## Search for a prescribed formation energy among crystals of space group I4_1md

Among 8 crystals of space group I4_1md, we seek one with a formation energy of -1.874 eV/atom ± 0.030 eV/atom, computing candidates in turn with r2SCAN using the unnamed code.

From earlier calculations, the candidates have the following volumes per atom:

| candidate | volume per atom (Å³) |
|---|---|
| WMoN | 11.988 |
| VMoN | 11.108 |
| GaIrO4 | 10.270 |
| TiMoN | 11.967 |
| InIrO4 | 11.717 |
| TiNbCN | 10.444 |
| VGeS4 | 19.001 |
| AlIrO4 | 9.726 |

Earlier results for crystals of space group I4_1md show that a larger volume per atom mostly goes with a higher formation energy, which guides the choice.

The calculation begins with VGeS4 and yields -0.494 eV/atom. Too high. A smaller volume per atom is needed, so VMoN (volume per atom 11.108 Å³) is calculated, giving -0.676 eV/atom. To lower the result, the next candidate has a smaller volume per atom: AlIrO4 at 9.726 Å³, yielding -1.878 eV/atom. The search stops here: this is the crystal sought.